## Finding a crystal with a given maximum gap near the Fermi level among magnesium-doped crystals that contain nitrogen

The question was which of 12 magnesium-doped crystals that contain nitrogen came to a maximum gap near the Fermi level of 4.6 eV, within 0.2 eV. Candidates were calculated one after the other with r2SCAN in VASP. The distance to the site's neighbours of each candidate was already known from earlier calculations:

```
candidate  crystal structure                      defect  mean distance to neighbours (Å)
InN                 wurtzite  Mg-doped, cell of 36 atoms                           2.1032
Y2Sc5InN8               C222  Mg-doped, cell of 32 atoms                           2.3459
Y3Sc2InN6               P2/m  Mg-doped, cell of 24 atoms                           2.4038
YAlN2                   R-3m  Mg-doped, cell of 28 atoms                           2.2855
Ga3AlN4                P-43m  Mg-doped, cell of 32 atoms                           2.0380
AlN                 wurtzite  Mg-doped, cell of 36 atoms                           2.0362
NaCNO                    R3m  Mg-doped, cell of 32 atoms                           2.1553
ScAlN2                    Cm  Mg-doped, cell of 24 atoms                           2.0831
Al5InN6                   Cm  Mg-doped, cell of 36 atoms                           2.0643
GaIn5N6                 P31m  Mg-doped, cell of 36 atoms                           2.1237
YScAl2N4                P2/m  Mg-doped, cell of 32 atoms                           2.2793
ZnGeN2                  R-3m  Mg-doped, cell of 28 atoms                           2.2130
```

Guide for the choice: in earlier results for magnesium-doped crystals that contain nitrogen, those with a larger distance to the site's neighbours mostly had a smaller maximum gap near the Fermi level.

Run 1 was on Mg-doped Al5InN6. The maximum gap near the Fermi level came to 3.0 eV.

To bring the value up toward the target, a smaller distance to the site's neighbours was tried: Mg-doped AlN, at 2.0362 Å, which gave 4.6 eV.

The value fell within the tolerance, so the search ended with this crystal.